We want the biaxial strain in the (001) plane at which the strain normal to the plane of KLaMg2O4 (P4/mmm) comes to 0.3 %, give or take 0.1 %. Calculations with PET-OMat-S in UPET should tell us. The choice is restricted to the settings we can actually run, which are -3, -1.5, +1.5 and +3 %.

At +3 %, the first result is −0.9 %. So far the result is too low. We know that a crystal that is stretched in a plane usually gets thinner across it, so that points to −1.5 % as the next setting. It gives 0.3 %. Good enough: it is inside the tolerance band around 0.3 %, so no further runs are needed.